The question is which of 10 crystals of four elements has an effective electron mass of 0.349 mₑ, within 0.030 mₑ. I calculated the effective electron mass with rSCAN in VASP 6.6.1, one candidate at a time.

The table below lists the band gap of each candidate, as known from earlier calculations.

| candidate | structure | band gap (eV) |
|---|---|---|
| ScAl2InN4 | P3m1 | 2.149 |
| BaSc2ZrO6 | P4/mmm | 1.607 |
| K2MgC2O6 | R-3m | 4.773 |
| Si2GeSnO8 | Immm | 3.297 |
| NaLaTi2S6 | Amm2 | 0.327 |
| Mg2SiGeO6 | C2/m | 4.469 |
| BaHf2PbO6 | Amm2 | 4.220 |
| KAlGeO4 | P31c | 4.428 |
| RbSr2AsI2 | P-6m2 | 1.148 |
| Na2MgC2O6 | R-3 | 5.196 |

Among crystals of four elements, the earlier data show band gap and effective electron mass mostly rising together: a larger band gap usually means a larger effective electron mass. The choice of candidates follows that.

I started with KAlGeO4, which gives 0.467 mₑ. Since the result is above the target, I picked a crystal with a smaller band gap, Si2GeSnO8 with 3.297 eV, and got 0.332 mₑ. It's within the tolerance, so this is the one. Total: two runs.